## Finding the pressure that gives AlPt (P2_13) a chosen density

The question here is which pressure sets the density of AlPt (P2_13) to 12.436 g/cm³, within 0.020 g/cm³, and we answer it with PBE calculations in CP2K 2026.2. Calculations are possible at 0, 1.5, 3 and 6 GPa and at no intermediate or further settings.

Our first run uses 6 GPa and returns 12.827 g/cm³. The value so far is too high. Since pressure raises the density, the next run moves to 3 GPa, which gives 12.643 g/cm³. A linear estimate from the last two runs places the target near -0.4 GPa. We run at 0 GPa, the closest setting available, and obtain 12.449 g/cm³. The value falls within the tolerance, and the search concludes here.